Using SevenNet-l3i5 calculations in SevenNet, one crystal at a time, we look among 8 crystals of space group I-42m for a formation energy of −1.9931 eV/atom, within 0.1000 eV/atom. Earlier calculations give the volume per atom of each candidate, as listed in the table below.

```
candidate,volume per atom (Å³)
Hf3SnS8,20.99
FeCu2GeSe4,22.21
CsLaSn2O6,14.48
KAg2AsO4,16.23
LaYAl2O6,10.77
LaLuTi2O6,11.88
ScZr2AgO6,12.98
Rb3NaO12,18.58
```

To guide the choice, we use what earlier results for crystals of space group I-42m show, namely that a larger volume per atom usually comes with a higher formation energy.

Beginning with KAg2AsO4, we find −1.0174 eV/atom. The value lies above the target, so the next candidate should have a smaller volume per atom. We take ScZr2AgO6, with 12.98 Å³, and obtain −2.6790 eV/atom. A linear estimate from the last two points places the target at a volume per atom of roughly 14.32 Å³. We therefore take CsLaSn2O6 (14.48 Å³), the nearest of those left, and obtain −1.9434 eV/atom. The result meets the condition, so this is the crystal sought, found after three runs.